So here's the problem: for HfTi4V2N7 (R3m), what biaxial strain in the (0001) plane gives a density of 7.35 g/cm³, to within 0.01 g/cm³? We'll work it out with PBEsol calculations in Quantum ESPRESSO 7.5. We can only run the calculation at a fixed set of settings, namely -2.25, -1.5, -0.75 and 0 %.

The first run, at 0 %, gives 7.23 g/cm³. The current value is too low. It is known that stretching a crystal usually lowers its density. Following that, the next setting is -1.5 %, with a result of 7.36 g/cm³.

This is close enough to the target of 7.35 g/cm³, and we can stop. For exactly 7.35 g/cm³, interpolation between the runs gives a setting of about -1.385 %.